This experiment determines, with WC in SIESTA, the share of Hg replaced by Cd at which HgSe (zinc blende) has a lattice parameter a within 0.004 Å of 6.155 Å. The available settings are limited to 0, 25, 50, 75 and 100 %, and each run uses one of these.

At 75 % the first result is 6.117 Å. The result lies below the target. A single run cannot indicate the direction of change, so a second is made at 100 %, returning 6.100 Å.

On a linear estimate the target lies at about 19 %. Of the settings available, 25 % is nearest. It gives 6.155 Å. The result agrees with the target of 6.155 Å to within the tolerance, so the search is complete after three runs.